The question is which of 12 crystals of space group I-42m that contain oxygen has a band gap of 2.815 eV, within 0.100 eV. The band gap is calculated with r2SCAN in VASP, one candidate at a time. Earlier calculations have already provided the formation energy of every candidate, summarised in the table that follows.

```
candidate,formation energy (eV/atom)
KGe2BiO6,-1.617
SrNb2PbO6,-2.685
TiAl2PbO6,-2.642
CaZn3O4,-1.980
NaLaHf2O6,-3.606
CaHf2PbO6,-3.269
KTl2AsO4,-1.360
Be3HgO4,-2.056
MgZn3O4,-1.970
CaHfAl2O6,-3.393
HfAl2PbO6,-2.862
KLaSn2O6,-2.380
```

Within crystals of space group I-42m that contain oxygen, previous results suggest that a higher formation energy usually comes with a smaller band gap, so the formation energy serves as a guide.

Starting with KGe2BiO6, the calculation gives 1.619 eV. To bring the result up, a crystal with a lower formation energy is needed, and KLaSn2O6, with a formation energy of −2.380 eV/atom, gives 2.421 eV. A linear estimate through the previous two points places the target at a formation energy near −2.755 eV/atom. Of the untried candidates, SrNb2PbO6 with −2.685 eV/atom lies closest and comes out at 0.000 eV. Contrary to the rule of thumb, SrNb2PbO6 took the result further from the target, which shows that the formation energy does not decide the matter alone. The search goes on. To bring the result up, a crystal with a lower formation energy is needed, and NaLaHf2O6, with a formation energy of −3.606 eV/atom, gives 4.554 eV. A straight line through the last two results puts the target at a formation energy of about −3.254 eV/atom. Of the candidates left, CaHf2PbO6 comes nearest, at −3.269 eV/atom, and gives 3.921 eV. That is too high, so a crystal with a higher formation energy is chosen next: HfAl2PbO6, whose formation energy is −2.862 eV/atom. It gives 2.780 eV. The value is close enough to the target of 2.815 eV, so the search ends with this crystal.